The aim here is to find the strain along [100] under uniaxial stress that gives ZrTi2MoSi4 (Pm) a density of 5.26 g/cm³ within 0.01 g/cm³. All calculations were done with PBE in VASP 6.6.1. Only 0, +1.2, +2.4 and +3.6 % can be used as settings.

Starting at 0 %, I obtain 5.33 g/cm³.

I found the value to be too high. As stretching a crystal usually lowers its density, the next setting to try was +2.4 %, and it gave 5.26 g/cm³. This is within the tolerance of the target, so I stopped the search here.